Calculations with MACE-MPA-0 in MACE are used to determine the biaxial strain in the (0001) plane at which CrCuS2 (R3m) has a density of 4.53 g/cm³, within 0.01 g/cm³. Because the runs were restricted to -2, -1, 0 and +1 %, intermediate settings are not considered here.

For the first run, at 0 %, the value obtained is 4.48 g/cm³.

It is known that stretching a crystal usually lowers its density. With the current value too low, the search therefore continues at -2 %, where the result is 4.60 g/cm³.

The last two runs, joined by a straight line, point to roughly -0.8 %. Since -1 % is the nearest setting available, it is calculated next and gives 4.54 g/cm³.

This lies within the tolerance, and the search ends.

The runs described above are listed below in the order in which they were carried out.

```json
[
  {"strain (%)": 0, "density (g/cm³)": 4.48},
  {"strain (%)": -2, "density (g/cm³)": 4.60},
  {"strain (%)": -1, "density (g/cm³)": 4.54}
]
```